Which of 10 crystals of space group Pm-3m comes to a band gap of 3.967 eV, within 0.200 eV, was determined through successive PBEsol calculations in Quantum ESPRESSO 7.5, one candidate per run. Earlier calculations give the volume per atom for each candidate, as shown below.

| candidate | volume per atom (Å³) |
|---|---|
| Zr4P3N | 16.5 |
| Cs3RbF4 | 25.4 |
| Zr3NbC4 | 12.2 |
| CaB6 | 10.1 |
| KNa3Br4 | 28.7 |
| CsK3Br4 | 38.5 |
| BaPb3F8 | 17.6 |
| Zn3PbS4 | 18.3 |
| YRh3B | 14.3 |
| Li4HI3 | 23.2 |

Earlier results for crystals of space group Pm-3m show that those with a larger volume per atom mostly have a larger band gap, and this trend guided the choice. A calculation for Zr3NbC4, the first candidate, yields 0.000 eV. This is too low, so a crystal with a larger volume per atom is taken next: KNa3Br4, with a volume per atom of 28.7 Å³. It gives 3.915 eV. KNa3Br4 meets the target with 3.915 eV, after two runs.